The question is at which biaxial strain in the (11-20) plane the density of Al7Pt3WMo (P312) reaches 9.65 g/cm³, within 0.02 g/cm³. I answered it with PET-OMat-S calculations in UPET. The setup allows runs at -4.5, -3, -1.5 and 0 % and at no other settings.

Starting at -3 % gives 9.78 g/cm³. The value so far is too high. Since stretching a crystal usually lowers its density, the next run was 0 %, which gave 9.51 g/cm³. From a straight line through the last two points, the target falls at about -1.6 %. At -1.5 %, the nearest setting, the result is 9.65 g/cm³. This meets the target of 9.65 g/cm³ within the tolerance, and the search stops after three runs.